The task is to find, among 12 crystals of space group R3, one whose minimum direct gap is 2.5 eV within 0.1 eV. Calculations use optB86b-vdW in VASP 6.6.1, one crystal at a time. Structures were relaxed beforehand with PBE.

Each candidate's mean atomic mass is known beforehand, as listed below.

```
candidate    mean atomic mass (u)
HfZn2SiO6                    43.3
Na2Nb2Se3O3                  51.7
Li2HfWSe6                    85.0
Li2HfWS6                     56.9
Li2TaNbO6                    38.4
HfZn2SnO6                    52.4
AlBi3O6                      75.0
GaIn3O6                      51.0
LaSc2GaO6                    39.5
Li2HfWO6                     47.2
HfZn2GeO6                    47.8
AlIn3O6                      46.7
```

Earlier results show a pattern for crystals of space group R3. Those with a higher mean atomic mass mostly have a smaller minimum direct gap, which guides the next pick.

1. Calculated first, Li2HfWO6 has a minimum direct gap of 3.0 eV.
2. That is too high, so a crystal with a higher mean atomic mass is next: HfZn2SnO6, at 52.4 u. It gives 2.5 eV.

This is the crystal that was sought, and the search ends.